Which of 12 crystals of space group P1 that contain phosphorus has a band gap of 0.758 eV, within 0.090 eV? We calculate the band gap for one candidate at a time, with PBE in CP2K. Earlier work gives us the mean nearest-neighbour distance for all candidates. The table collects them.

```json
[
  {"candidate": "TaNbP2", "mean nearest-neighbour distance (Å)": 2.539},
  {"candidate": "Si2AsP3O14", "mean nearest-neighbour distance (Å)": 1.592},
  {"candidate": "AlGa4InAs3P3", "mean nearest-neighbour distance (Å)": 2.438},
  {"candidate": "Ga4In2As3P3", "mean nearest-neighbour distance (Å)": 2.455},
  {"candidate": "Si3GeP4SeO", "mean nearest-neighbour distance (Å)": 2.097},
  {"candidate": "B4AsPN2", "mean nearest-neighbour distance (Å)": 1.631},
  {"candidate": "Al12BiSb2As3P6", "mean nearest-neighbour distance (Å)": 2.442},
  {"candidate": "Si2As3PO14", "mean nearest-neighbour distance (Å)": 1.675},
  {"candidate": "Bi6Sb2AsPCl2O8", "mean nearest-neighbour distance (Å)": 2.386},
  {"candidate": "In12BiSb2As3P6", "mean nearest-neighbour distance (Å)": 2.643},
  {"candidate": "TaNb3P4", "mean nearest-neighbour distance (Å)": 2.543},
  {"candidate": "PtPb3P2", "mean nearest-neighbour distance (Å)": 2.554}
]
```

Earlier data on crystals of space group P1 that contain phosphorus show a trend. Those with a larger mean nearest-neighbour distance mostly have a smaller band gap. We let this trend guide the search.

1. The search begins with TaNb3P4, at a band gap of 0.000 eV.
2. The value falls short. We choose Bi6Sb2AsPCl2O8, whose mean nearest-neighbour distance of 2.386 Å is smaller. The calculation yields 0.816 eV.

This crystal meets the target. No further calculation is needed.